This search varies the pressure for TaMoC2 (R-3m). The target is a volume per atom of 10.528 Å³, give or take 0.010 Å³. The calculations use PBE in Quantum ESPRESSO. The runs are limited to 0, 3, 6 and 9 GPa.

At 0 GPa, the first run yields 10.802 Å³.
The current value is too high. The next setting follows from physics, because pressure lowers the volume per atom. We choose 3 GPa. It yields 10.704 Å³.
By a linear estimate, the target lies at about 8.4 GPa. The next run is at 9 GPa, the nearest available setting. It yields 10.524 Å³.
This is close enough to the target of 10.528 Å³. The search is complete.